The aim is to find the pressure at which SrS (rock salt) has a lattice parameter a of 5.9879 Å, to within 0.0090 Å. Calculations use r2SCAN in VASP. Calculations can be done at 0, 1.5, 3 and 6 GPa only, which sets the resolution of the answer.

The search begins at 0 GPa, which gives 6.0466 Å.

So far the result is too high. It is known that pressure usually shortens the lattice parameters. This points to 3 GPa as the next setting, which yields 5.9442 Å.

The straight line through the last two results meets the target at roughly 1.7 GPa. Running at the nearest setting, 1.5 GPa, gives 5.9924 Å.

The result is close enough to 5.9879 Å, and no further runs are needed.